Here the mean nearest-neighbour distance of GaAl3As4 (P-43m) should come out at 2.4288 Å, within 0.0020 Å. The unknown is the biaxial strain in the (111) plane. We search for it with PBEsol runs in VASP 6.6.1. The available settings are -2.25, -1.5, -0.75 and 0 %. No others can be run.

Run one, at 0 %, returns 2.4580 Å. The current value is too high. It is known that stretching a crystal usually moves its atoms apart. This points towards -1.5 %, which gives 2.4356 Å. A linear estimate from the last two points puts the target near -1.96 %. We run at -2.25 %, the closest setting on offer, and get 2.4249 Å. No setting meets the target. The settings -2.25 % and -1.5 % are neighbours, and 2.4288 Å falls between their results. Both miss the tolerance. The nearer is -2.25 %, with 2.4249 Å. Linear interpolation puts the target at roughly -1.98 %.